We screen 10 crystals of two elements for an electronic permittivity of 10.182, allowing 0.300, with sequential PBE+D3(BJ) calculations in Quantum ESPRESSO. A preceding relaxation with PBEsol provides the crystal structures used here.

The table below gives the band gap of every candidate from earlier calculations.

\begin{tabular}{lrr}
\hline
candidate & structure & band gap (eV) \\
\hline
MgF2 & rutile & 7.108 \\
BSb & zinc blende & 0.745 \\
NaCl & rock salt & 5.197 \\
BP & zinc blende & 1.234 \\
BN & zinc blende & 4.481 \\
BAs & zinc blende & 1.183 \\
GaP & zinc blende & 1.586 \\
BN & wurtzite & 5.255 \\
BeSe & zinc blende & 2.612 \\
Si3N4 & I-43d & 4.115 \\
\hline
\end{tabular}

The choice of candidates follows a trend seen in earlier results for crystals of two elements. In these, a larger band gap usually comes with a lower electronic permittivity.

We start with BSb and obtain an electronic permittivity of 11.239. Since the result is too high, the next candidate has a larger band gap. GaP (1.586 eV) gives 10.310. The crystal thus meets the target of 10.182, and no further candidate is needed.